# Lattice parameter a of CaTe (NiAs type) as a function of share of Ca replaced by Zn

The task for CaTe (NiAs type) is to find the share of Ca replaced by Zn that brings its lattice parameter a to 4.4545 Å, within 0.0200 Å, using HSE06 calculations in the unnamed plane-wave code. Available settings for the runs: 0, 33.3, 50, 83.3 and 100 %, and no others.

First run at 100 %: 4.0908 Å. Undershoot on run one, taken at the limit of the settings. Moving inward to 50 %, the value is 4.3080 Å. Going further in the same direction, to 0 %, gives 4.4527 Å, since the last step did not go far enough. Close enough to 4.4545 Å. Done after three runs.